### How the share of Si replaced by Ti can bring SiO2 (rutile) to a wanted mean nearest-neighbour distance

In this section I look for the share of Si replaced by Ti that brings the mean nearest-neighbour distance of SiO2 (rutile) to 1.965 Å, within 0.009 Å, with calculations done in SevenNet at the SevenNet-0 level. Only the settings 0, 25, 50, 75 and 100 % were available for the runs.

The search begins at 0 %, where the result is 1.775 Å. A value below the target was obtained in the first run, which used a setting at one end of the range. The search is therefore continued on the one remaining side, with 50 %. The result is 1.800 Å. Since the last change moved the value the right way but not far enough, I went further to 75 %, where the result is 1.865 Å. The last step went in the right direction but not far enough, so the next run was made further on at 100 %, which gives 1.963 Å. As this falls within the allowed deviation from 1.965 Å, the search stopped here, having taken four runs in total.